We sought the pressure at which the effective hole mass of GaS (R-3m) reaches 0.379 mₑ, within 0.007 mₑ. The effective hole mass was calculated with rSCAN in GPAW 26.7.0. The crystal structures had been relaxed beforehand with HSE06+D3. Only 0, 1, 2 and 4 GPa are available as settings for the runs.

At 0 GPa, the result is 0.521 mₑ. An extreme setting was tried first. It gave a value that was too high, which left settings on one side only. The second run, with 1 GPa, gave 0.438 mₑ. A straight line through the last two runs reaches the target at about 1.7 GPa. The nearest available setting is 2 GPa, which gives 0.405 mₑ. We went further in the same direction, to 4 GPa. This gives 0.377 mₑ. The result is close enough to 0.379 mₑ, so no further runs were needed. An interpolation between the runs places exactly 0.379 mₑ at about 3.86 GPa.